### Finding a crystal with a given effective hole mass among crystals of three elements

The question was which of 11 crystals of three elements reaches an effective hole mass of 1.6 mₑ within 0.1 mₑ, and we answered it by calculating one candidate at a time with WC in FLEUR MaX-R8.1. Each structure was first relaxed with PBEsol, and these calculations started from the result. The band gap of every candidate is available from earlier calculations and is collected here.

| candidate | structure | band gap (eV) |
|---|---|---|
| AlBP2 | P3m1 | 0.300 |
| ScAlN2 | P-4m2 | 2.095 |
| NaLiS2 | P6_3/mmc | 0.853 |
| LaScO3 | P2/m | 2.764 |
| YScN2 | P3m1 | 1.193 |
| AlBN2 | P3m1 | 4.090 |
| BaPb3Se4 | Pm-3m | 0.437 |
| MgTiO3 | R3m | 2.289 |
| Al2AsP | R3m | 1.257 |
| RbInTe2 | I4/mcm | 1.014 |
| MgZnSe2 | P3m1 | 1.549 |

In earlier results for crystals of three elements, the effective hole mass was mostly larger where the band gap was larger. The search uses this as a guide.

For BaPb3Se4, the first candidate, the effective hole mass is 0.1 mₑ.

The result is under the target, so the next choice was LaScO3, with its larger band gap of 2.764 eV. It gives 1.6 mₑ.

This lies within the tolerance around the target of 1.6 mₑ, so this crystal is the one sought, found after two runs.